At what thickness of a film with (110) faces does the mean nearest-neighbour distance of ZnO (zinc blende) come to 1.954 Å, within a tolerance of 0.002 Å? Calculations with SevenNet-0 in SevenNet 0.13.0 are used to find out. Calculations for this entry are available only at 4.9, 6.5, 8.2 and 9.8 Å.

At 4.9 Å, the starting point, the calculation yields 1.916 Å. The opening run sat at the end of the available range and fell short of the target. Only one direction is left to try, so 8.2 Å follows, with a result of 1.946 Å. The last step went the right way but not far enough, so the next run is at 9.8 Å, further on, and gives 1.954 Å. With this the result falls inside the tolerance, so no further runs are needed.

The table that follows lists each of these runs in turn, in the order they were made.

<table>
<tr><th>thickness (Å)</th><th>mean nearest-neighbour distance (Å)</th></tr>
<tr><td>4.9</td><td>1.916</td></tr>
<tr><td>8.2</td><td>1.946</td></tr>
<tr><td>9.8</td><td>1.954</td></tr>
</table>